## Band gap of Sn3Se2S4 (single layer) as a function of biaxial strain in its plane

We search for the biaxial strain in its plane that brings the band gap of Sn3Se2S4 (single layer) to 1.01 eV. The tolerance is 0.01 eV. All runs use PBEsol in VASP 6.6.1. Calculations can be done for 0, +0.75, +1.5 and +3 % and for no other setting.

The search begins with a run at +0.75 %, which gives 0.96 eV. Too low so far. To find the direction, we try 0 %. The result is 0.93 eV. Drawing a straight line through the last two results gives about +2.00 %. The nearest setting we can use is +1.5 %. There the value is 0.99 eV. The value moved toward the target but did not reach it. A run further on, at +3 %, gives 1.04 eV. The search ends without a match. Settings +1.5 % and +3 % are neighbours, and 1.01 eV falls between their results. Neither lies within the tolerance. Closest is +1.5 %, which gives 0.99 eV. Interpolating between the two results gives about +2.10 %.